**Matching a target maximum zone-centre phonon frequency without LO shift of SiGe (P3m1) through adjustment of the strain along [0001] under uniaxial stress**

For SiGe (P3m1), the strain along [0001] under uniaxial stress is to be found at which the maximum zone-centre phonon frequency without LO shift equals 509 cm⁻¹ within 1 cm⁻¹. To this end, a series of calculations is performed in LAMMPS with Tersoff. Runs were possible at -0.75, 0, +0.75 and +1.5 % only, and the discussion below is confined to these settings.

The search begins at 0 %, where the result is 516 cm⁻¹. The result is too high. Since one run alone does not indicate the direction in which to proceed, a further calculation follows at +1.5 %, which yields 503 cm⁻¹. Linear estimation from the two latest runs suggests a setting of about +0.81 %. The nearest available choice, +0.75 %, is calculated next and yields 509 cm⁻¹. With this result, the target of 509 cm⁻¹ is met within the tolerance, and the search concludes after three runs.